For Ba2TaBiO6 (R-3), the task is to tune the biaxial strain in the (0001) plane until the band gap is 2.86 eV to within 0.01 eV. The calculations were done with r2SCAN in GPAW 26.7.0. Before these calculations, the structures had been relaxed with PBE, which is another method. The calculations can only be done at -3, -2, -1 and 0 %. Any answer has to come from that set.

The first run, at −3 %, gives 2.77 eV. That first value was too low, and because it came from the setting at the edge of the range, there's just one direction left to try. −1 % came next and gave 2.90 eV. A straight-line fit to the last two runs points to about −1.6 %. The nearest setting is −2 %, with a result of 2.85 eV. That sits within the tolerance of the target, so no further runs are needed. Total: three runs.